### Dependence of the volume per atom of AlGaIn2O6 (R3) on biaxial strain in the (11-20) plane

Calculations with PBEsol, performed in VASP 6.6.1, were used to establish at which biaxial strain in the (11-20) plane the volume per atom of AlGaIn2O6 (R3) came to 10.95 Å³ within a tolerance of 0.01 Å³. Runs were possible only at the following settings: 0, +0.5, +1 and +1.5 %.

The initial setting was 0 %, for which 10.89 Å³ was obtained. The current value was too low, and because stretching a crystal usually gives it more volume, the search turned to the side this implied. At +1 % the result was 11.01 Å³. Drawing a straight line through the two most recent results gave an estimate of about +0.50 %. At +0.5 %, the nearest setting available, the value was 10.95 Å³. This value satisfied the tolerance set for the target, and the search finished after three runs in total.